This part of the data set asks at which pressure the lattice parameter a of KHF2 (I4/mcm) reaches 5.4272 Å, within 0.0200 Å. The answer comes from calculations with PBEsol in SIESTA. The data set contains runs for 0, 4, 8 and 16 GPa, and for no other settings.

The search starts at 0 GPa, where the result is 5.5969 Å. The current value is too high, and pressure usually shortens the lattice parameters. The search therefore moves to 4 GPa, which gives 5.4326 Å. Since this falls within the tolerance, the search is complete.